Which biaxial strain in the (110) plane brings the mean nearest-neighbour distance of BaSrTi2O6 (P4mm) to 2.069 Å, within 0.001 Å? Calculations with PBEsol, done in Quantum ESPRESSO, settle this. Calculations can be done at -2, -1, 0, +1 and +2 % and at no other setting.

First run at 0 %. Result: 2.078 Å. The value so far is too high. A second run follows at -2 %, to see which way to go. Result: 2.097 Å. Drawing a straight line through the last two results points to about +0.9 %. The next run is at +1 %, the nearest possible. It gives 2.073 Å. Not far enough yet. Going further, to +2 %, gives 2.069 Å. This matches 2.069 Å within the tolerance. The search stops after four runs.

The runs are collected in the table below. The order is that of execution.

\begin{tabular}{lr}
\hline
strain (\%) & mean nearest-neighbour distance (Å) \\
\hline
0 & 2.078 \\
-2 & 2.097 \\
1 & 2.073 \\
2 & 2.069 \\
\hline
\end{tabular}